Using MACE-MPA-0+D3(BJ) in MACE, the biaxial strain in the (001) plane was adjusted from run to run to bring the mean nearest-neighbour distance of SbSI (Pnma) to 2.7114 Å, within 0.0005 Å. The available settings are limited to -1, 0, +1 and +2 %.

The first run, at 0 %, gives 2.7082 Å. The value is below the target. With only one point the direction is unclear, so +2 % is tried next, giving 2.7019 Å. The last two runs, joined by a straight line, point to about −1.0 %. Taking the nearest available setting, −1 %, gives 2.7116 Å. As this is close enough to the target of 2.7114 Å, no further runs were needed.